# Which of the crystals of four elements has the wanted effective hole mass

This search looks among 11 crystals of four elements for one with an effective hole mass of 1.24 mₑ, within 0.07 mₑ. Candidates are calculated one by one with PBEsol in SIESTA. The table below shows the band gap for each candidate. The values come from earlier calculations.

```
candidate   structure  band gap (eV)
AlGa2SbAs2      I-4m2           0.37
K2CaSiO4        I-42m           3.39
TaAlSn2O6      P4/mmm           1.03
AlInAu2S4      P222_1           0.75
Zr2GeSnO8       I-42m           2.17
NaScTeS           R3m           0.45
Y2AlGa3N6          P1           2.37
Ti2SiPb3O9     P4/mmm           1.14
MgZn2CdS4          Pm           2.06
ZrCdB2O6          R-3           4.01
TaAlPb2O6      P4/mmm           1.38
```

We choose candidates using a trend in earlier results for crystals of four elements. In these, the effective hole mass is mostly larger when the band gap is larger.

1. For MgZn2CdS4, the first candidate, the calculated effective hole mass is 0.51 mₑ.
2. Too low. A crystal with a larger band gap is next. K2CaSiO4 has 3.39 eV and gives 2.39 mₑ.
3. The last two results, on a straight line, put the target near 2.58 eV in band gap. The nearest remaining candidate, Y2AlGa3N6 (2.37 eV), gives 1.21 mₑ.

This matches the target of 1.24 mₑ. The search stops with this crystal.